The question in this part is which of 10 crystals of space group P4/mmm has a formation energy of −2.58 eV/atom, within 0.10 eV/atom, where the formation energy is calculated for one candidate at a time with rSCAN in VASP. The following table gives the mean atomic mass of each candidate, which was known before the search.

```
candidate,mean atomic mass (u)
Pb2SeS,131.36
CsSnI2Br,117.06
BaAl2SnO6,40.60
Sr2ScNbO6,40.91
Ca2ScNbO6,31.40
Pb2TeS,143.51
TaCrC2,64.24
YGaN2,46.66
Ba2ScNbO6,50.85
CsSnIBr2,107.67
```

Earlier results for crystals of space group P4/mmm show that those with a higher mean atomic mass mostly also have a higher formation energy, and this trend was used to guide the choice of candidates.

The first candidate is Pb2TeS, whose formation energy comes out as −0.50 eV/atom. Because the last result is too high, TaCrC2 was taken next, as its mean atomic mass of 64.24 u is lower, and the calculation gives −0.35 eV/atom. This does not fit the rule of thumb, since the result for TaCrC2 is further from the target, which means that more than the mean atomic mass is involved, and the search continues. Because the last result is too high, Ca2ScNbO6 was taken next, as its mean atomic mass of 31.40 u is lower, and the calculation gives −3.23 eV/atom. From a linear estimate based on the last two results, the target lies at a mean atomic mass of about 38.81 u. I therefore chose BaAl2SnO6, the nearest remaining candidate with 40.60 u, which gives −2.52 eV/atom. That is within the tolerance, which identifies this crystal as the one being searched for.